**Finding the pressure that gives Ta (bcc) the wanted lattice parameter a**

We look for the pressure at which Ta (bcc) has a lattice parameter a of 3.224 Å, within 0.005 Å, and run PBE calculations in GPAW 26.7.0 to find it. We pick the answer from 0, 5, 10 and 20 GPa, because those are the only settings we can run.

Our first run uses 0 GPa and returns 3.319 Å. The current value is too high. Physics tells us that pressure usually shortens the lattice parameters. On that basis we pick 10 GPa next and get 3.267 Å. From the last two runs, a linear estimate gives about 18.3 GPa. The nearest setting we can use is 20 GPa, and it gives 3.224 Å. That is within the tolerance, so no further runs are needed.